### Finding the isotropic strain that gives HfO2 (P2_1/c) a target shortest interatomic distance

We determine, through calculations with PBE in the unnamed plane-wave code, the isotropic strain at which the shortest interatomic distance of HfO2 (P2_1/c) equals 2.012 Å within 0.002 Å. Runs were possible at -2.89, -0.52, 0 and +0.84 % and at no other settings, which limits the question to these points.

The first run, at -0.52 %, gives 2.045 Å. The value so far was too high. Because stretching the lattice lengthens the bonds, the next run used -2.89 %, which gave 2.013 Å. The result falls within the tolerance, which ends the search after two runs.